Target: mean nearest-neighbour distance = 1.979 Å ± 0.040 Å. Candidates: 11 crystals that contain lanthanum. Method: r2SCAN in the unnamed code, one candidate per run. For every candidate the mean atomic mass is available in advance:

\begin{tabular}{lrr}
\hline
candidate & structure & mean atomic mass (u) \\
\hline
LaAl2GaO6 & R3 & 35.86 \\
K2La2Si3O10 & I4/mmm & 35.31 \\
Ca2LaRuO6 & R-3 & 41.61 \\
La2ScFeO6 & R-3 & 47.46 \\
LaGd3Pt4Bi4 & P-43m & 185.58 \\
La3Ta2N3O4 & I-4m2 & 73.72 \\
La2TiInO6 & R-3 & 53.65 \\
LaPt2B2C & I4/mmm & 93.78 \\
KLaSn2Se6 & P4/mmm & 88.93 \\
LaYSe3 & Pnma & 92.95 \\
Ba2LaSbO6 & Fm-3m & 63.13 \\
\hline
\end{tabular}

The choice is guided by earlier results for crystals that contain lanthanum, in which a higher mean atomic mass was mostly accompanied by a larger mean nearest-neighbour distance. Ba2LaSbO6 is calculated first. Its mean nearest-neighbour distance is 2.241 Å. Too high. Next: LaAl2GaO6, with a lower mean atomic mass (35.86 u). Result: 1.956 Å. The tolerance is met, and this crystal is the one looked for. The search took two runs.